Goal: find the biaxial strain in the (0001) plane at which Ta3NbSeS7 (P3m1) has a strain normal to the plane of 0.72 %, give or take 0.10 %. Method: PBE+D3(BJ) in the unnamed code. Calculations were possible at -3, -1.5, +1.5 and +3 %, and at no other settings.

Run 1 at +3 % comes out at -1.41 %. A crystal that is stretched in a plane usually gets thinner across it. Given that the value is too low, +1.5 % is the sensible next setting, and it gives -0.78 %. A linear estimate gives about -2.1 %. The closest available setting is -1.5 %, with 0.76 %. That meets the target of 0.72 % within the tolerance. The search is finished.